The question here is which of the 10 crystals of two elements comes to a density of states at the Fermi level of 1.65 states/eV per atom, to within 0.06 states/eV per atom. Calculations are done one candidate at a time, with r2SCAN+SOC in the unnamed code. Known values of mean atomic mass for all candidates:

| candidate | structure | mean atomic mass (u) |
|---|---|---|
| WP | WC type | 107 |
| GaSn | wurtzite | 94 |
| GeSn | wurtzite | 96 |
| TiTa | Cmmm | 114 |
| MgZn2 | cubic Laves | 52 |
| MgSn3 | P6_3/mmc | 95 |
| ZrTa | Cmmm | 136 |
| MgCd3 | P6_3/mmc | 90 |
| HfTa | Cmmm | 180 |
| ZrZn2 | cubic Laves | 74 |

The choice was guided by earlier results for crystals of two elements: where the mean atomic mass is higher, the density of states at the Fermi level is mostly higher as well.

1. The search begins with GaSn, whose density of states at the Fermi level comes out at 0.45 states/eV per atom.
2. The value is below the target, so ZrTa is chosen for its higher mean atomic mass of 136 u. Its result is 1.53 states/eV per atom.
3. As the result falls short of the target, the next candidate has a higher mean atomic mass. HfTa (180 u) yields 1.60 states/eV per atom.

This crystal meets the target within the tolerance, and the search finished after three runs.